We seek, among 9 crystals of two elements, a crystal whose band gap is 5.976 eV to within 0.200 eV. Each candidate is calculated in turn using evGW@r2SCAN in VASP. These calculations start from structures relaxed with HSE06. Known values of the mean atomic mass for the candidates are as follows.

| candidate | structure | mean atomic mass (u) |
|---|---|---|
| ZrO2 | P2_1/c | 41.1 |
| Rb2O | antifluorite | 62.3 |
| SnS2 | I-42d | 60.9 |
| Bi2O3 | P-3m1 | 93.2 |
| Y2O3 | P-3m1 | 45.2 |
| ZnS | zinc blende | 48.7 |
| SiGe | P-3m1 | 50.4 |
| ZnS | P6_3mc | 48.7 |
| GeS2 | P4_12_12 | 45.6 |

Among crystals of two elements, a higher mean atomic mass mostly goes with a smaller band gap, according to earlier results. The search uses this rule.

A first calculation, for ZnS (P6_3mc), yields a band gap of 3.859 eV. This is too low, so a crystal with a lower mean atomic mass is tried next: ZrO2, whose mean atomic mass is 41.1 u. It gives 5.867 eV. The condition is satisfied, and the search is complete after two runs.